Aim: find the thickness of a film with (110) faces at which CdS (zinc blende) has an electron affinity of 4.38 eV (tolerance 0.02 eV). Method: r2SCAN, run in GPAW 26.7.0. Only 6.2, 8.2, 10.3 and 12.4 Å can be run, and nothing else is available.

First run at 8.2 Å: 4.20 eV. The value is too low, but a single run gives no direction. Tried 10.3 Å next and got 4.26 eV.

Still short of the target after the last step, so further in the same direction, to 12.4 Å. Result: 4.37 eV. This is close enough to 4.38 eV, so the search ends here, after three runs.